### Finding a crystal among films with (100) faces that has the wanted ionisation energy

This entry follows a search through 10 films with (100) faces for an ionisation energy of 4.933 eV, within 0.100 eV. Each candidate is calculated in turn with r2SCAN, using VASP 6.6.1. For the structures, we relied on a prior relaxation with PBE. Here is the band gap for each candidate, taken from earlier calculations.

| candidate | crystal structure | film | band gap (eV) |
|---|---|---|---|
| HfO2(100) | Pca2_1 | 7.9 Å | 4.52 |
| TiSiO4(100) | Cmmm | 12.6 Å | 1.73 |
| Pd2TeSe3(100) | P2_1 | 18.2 Å | 0.57 |
| VAlO4(100) | I-4m2 | 7.4 Å | 1.57 |
| YSc5N6(100) | C2/m | 20.6 Å | 0.24 |
| Al2SeS(100) | Pmn2_1 | 3.7 Å | 2.55 |
| Ga5Sb2As2P(100) | Imm2 | 6.3 Å | 0.54 |
| Ga2In3P5(100) | I-4m2 | 8.2 Å | 1.52 |
| Cd3TeSeS(100) | Imm2 | 6.6 Å | 1.58 |
| LiGeBO4(100) | I-4 | 11.4 Å | 3.95 |

Among films with (100) faces, a larger band gap has mostly gone with a higher ionisation energy in earlier results, and the search uses that as a guide.

The first candidate is YSc5N6(100), with an ionisation energy of 3.971 eV. The result is below the target, so the next candidate should have a larger band gap. Ga2In3P5(100), with 1.52 eV, comes out at 5.430 eV. Too high. We move to a smaller band gap and try Pd2TeSe3(100) (0.57 eV), which gives 4.908 eV. That fits, so the search stops with this crystal.